For 10 crystals that contain zinc I look for a minimum direct gap of 1.41 eV, allowing 0.07 eV. The minimum direct gap is calculated in GPAW with LDA, one candidate after another. The structures used here had been relaxed beforehand with PBEsol, not with the method of the calculations themselves.

The mean atomic mass of each candidate is already known and is listed below.

| candidate | mean atomic mass (u) |
|---|---|
| MgZn2CdSe4 (Cm) | 72.92 |
| MgZnHg2Te4 (Pmm2) | 125.16 |
| Zn2TeSe (Pmn2_1) | 84.33 |
| MgZn2O3 (P-3m1) | 33.84 |
| ZnGa2S4 (I-4) | 47.58 |
| Mg2ZnCdO4 (P4mm) | 36.30 |
| Zn2BeHgTe4 (C2) | 106.35 |
| MgZnSe2 (P3m1) | 61.91 |
| MgZn2O3 (I-4m2) | 33.84 |
| ZnCd3Se2S2 (P3m1) | 78.08 |

Among crystals that contain zinc, a higher mean atomic mass has mostly gone with a smaller minimum direct gap in earlier results. I let this guide which candidate to try. A first calculation, for MgZnHg2Te4, gives a minimum direct gap of 0.15 eV. The result stays under the target, so the next candidate should have a lower mean atomic mass. For MgZn2CdSe4, with 72.92 u, I get 1.08 eV. A straight line through the last two results puts the target at a mean atomic mass of about 54.38 u. Of the candidates left, ZnGa2S4 comes nearest with 47.58 u, and it gives 2.25 eV. The linear estimate through the last two points is a mean atomic mass of 65.77 u. The nearest candidate still open is MgZnSe2, with 61.91 u. The result is 1.45 eV. This is the crystal I was looking for.